The volume per atom of Mg4ZnPd (C2/m) is calculated at several values of strain along [010] under uniaxial stress with PBE in SIESTA 5.4.2, until it reaches 18.590 Å³ to within 0.005 Å³. The settings open to calculation are limited to -1, -0.5, 0, +0.5 and +1 %.

The initial calculation, at +0.5 %, returns 18.619 Å³.
At this stage the result is too high. It is known that stretching a crystal usually gives it more volume, so the search moved to 0 %, which gave 18.593 Å³.
This meets the target within the tolerance, so the search is complete after two runs.